This memo records a search for the biaxial strain in the (001) plane at which Ba2TaFeO6 (P4/mmm) reaches a maximum atomic spin moment of 3.808 μB, give or take 0.004 μB. All runs use GAM in VASP. My runs are limited to -1.6, -0.8, 0, +0.8 and +1.6 %.

The first run, at +1.6 %, gives 3.887 μB. The first run was at the end of the setting range, and its value was too high. With only one direction left, I moved to 0 %, which gave 3.847 μB. A straight line through the last two runs reaches the target at about -1.56 %. The nearest available setting is -1.6 %, which gives 3.806 μB. That meets the target within tolerance. I ended the search after three runs.

I list the runs here in the sequence in which I carried them out.

| strain (%) | max. spin moment of an atom (μB) |
|---|---|
| 1.6 | 3.887 |
| 0 | 3.847 |
| -1.6 | 3.806 |